## Finding the thickness of a film with (110) faces that gave HfSiO4 (I4_1/amd) a set mean nearest-neighbour distance

Goal: a mean nearest-neighbour distance of 1.710 Å (within 0.001 Å) for HfSiO4 (I4_1/amd), to be reached by adjusting the thickness of a film with (110) faces. All runs used r2SCAN+D3(BJ)-ATM in the unnamed plane-wave code. The runs were limited to 4.7, 7, 9.3 and 11.6 Å. No other settings were possible.

A first calculation at 7 Å gave 1.714 Å. Too high. With only one point the direction was not known, so a second run followed at 11.6 Å, giving 1.708 Å. Target bracketed by 7 Å and 11.6 Å. Next run at 9.3 Å, in between: 1.710 Å. The search ended here, since the result was inside the tolerance. Total: three runs.